**Search among crystals that contain gallium for a target minimum direct gap**

Among 9 crystals that contain gallium, one with a minimum direct gap of 0.6 eV is sought. The tolerance is 0.1 eV. Candidates are calculated one after another with PBEsol in Quantum ESPRESSO.

Each candidate appears below with its known mean atomic mass.

```
candidate	structure	mean atomic mass (u)
Al5GaSb6	P3m1	77.93
V3Ga3N8	Pm	33.86
AlGa2As2P	Pm	57.87
GaInHgSe4	Aem2	100.15
Al3Ga3As4P2	Cm	54.31
AlGaInN3	Cmc2_1	42.26
GaBiO3	Imma	65.34
Ga3In2As3P2	Imm2	72.55
GaInAsP	Pmm2	72.61
```

Within crystals that contain gallium, the minimum direct gap is mostly smaller where the mean atomic mass is higher. This rule from earlier results directs the search.

A first calculation for GaInHgSe4 yields a minimum direct gap of 0.3 eV. This is below the target. The next crystal is Al5GaSb6, whose mean atomic mass of 77.93 u is lower. It gives 0.6 eV. This is within the tolerance. This crystal is the one sought.